We search for the biaxial strain in its plane that brings the maximum zone-centre phonon frequency without LO shift of BiSbTeSe2 (single layer) to 178.88 cm⁻¹ within 0.70 cm⁻¹, using PET-OMat-S+D3(BJ) in UPET. We can run calculations only at 0, +0.75, +1.5 and +2.25 %.

At +0.75 %, the first run yields 188.38 cm⁻¹. Too high. Since one point does not fix the direction, a second run at +1.5 % follows and yields 183.57 cm⁻¹. The straight line through the two latest runs hits the target at about +2.23 %. We take +2.25 %, the nearest setting, and obtain 178.79 cm⁻¹. That result meets the tolerance, and the search ends after three runs.